For Nb3Au2 (I4/mmm), we want the strain along [001] under uniaxial stress that gives a density of 13.00 g/cm³ within 0.01 g/cm³. Calculations with OFR2 in VASP settle this. We can run the calculations at -3, -1.5, 0, +1.5 and +3 %, and at no other settings.

The search begins with a run at 0 %, which gives 12.88 g/cm³. The value so far is too low. Since stretching a crystal usually lowers its density, the next run uses −1.5 %, which gives 12.94 g/cm³. A linear estimate from the last two runs puts the target near −3.0 %. We run at −3 %, the closest setting available, and get 13.01 g/cm³. That is within the tolerance, which ends the search after three runs.

All of the runs mentioned so far are collected below in the order they were made.

| strain (%) | density (g/cm³) |
|---|---|
| 0 | 12.88 |
| −1.5 | 12.94 |
| −3 | 13.01 |